At what biaxial strain in the (0001) plane does GaAlN2 (P3m1) reach a strain normal to the plane of −0.71 %, to within 0.10 %? Calculations with PBEsol in VASP answer this. The set of possible runs is fixed: -2, -1, +1 and +2 %.

We start at −1 %, which gives 0.50 %.
The current value is too high. It is known that a crystal that is stretched in a plane usually gets thinner across it, so +2 % is the sensible next step. The run at +2 % gives −1.04 %.
A straight line through the last two runs reaches the target at about +1.4 %. The nearest available setting is +1 %, which gives −0.51 %.
No setting meets the tolerance. The target of −0.71 % lies between the results for +1 % and +2 %, which are neighbours among the available settings, but neither is close enough. The nearer of the two is +1 %, at −0.51 %. A straight line between the two results reaches the target at about +1.4 %.